## Screening crystals that contain oxygen for a target transverse speed of sound

The target is a transverse speed of sound of 1.964 km/s, within 0.090 km/s, among 17 crystals that contain oxygen. The transverse speed of sound is obtained for one candidate at a time from PBE calculations in the unnamed code. For each candidate, the volume per atom has been obtained in earlier calculations. These values are as follows.

```
candidate           structure  volume per atom (Å³)
SrRuO3       cubic perovskite                  12.4
NaLaHf2O6                Cmmm                  13.7
SrLa2O4                  Cmcm                  17.7
LaYAl2O6                 Imm2                  10.8
CsScMo2O8               P-3m1                  21.0
AlGa3In4O12                R3                  11.2
Mn2NiO3                 P-3m1                  10.2
TaAlPb2O6                Amm2                  12.6
Li2TiCoO4                C2/m                   9.2
Al2MoO6              P4_2/mnm                   9.9
Ba2SrTi3O9              P-3m1                  12.7
BaEuO2                 P4/mmm                  19.1
Zr2N2O                 I4/mmm                  18.0
TiO2                   P3_121                  20.1
NaLiH4Cl2O2              Cmcm                  13.1
SiGeSnO6                   P1                  15.2
AlInO3                    R32                  10.9
```

Among crystals that contain oxygen, a larger volume per atom has mostly gone with a lower transverse speed of sound in earlier results, and the search makes use of this.

A first calculation for AlGa3In4O12 yields 3.333 km/s.

Since the value is too high, a candidate with a larger volume per atom follows, namely SrLa2O4 with 17.7 Å³. The calculation gives 2.000 km/s.

The result matches the target of 1.964 km/s, so this is the crystal that was looked for.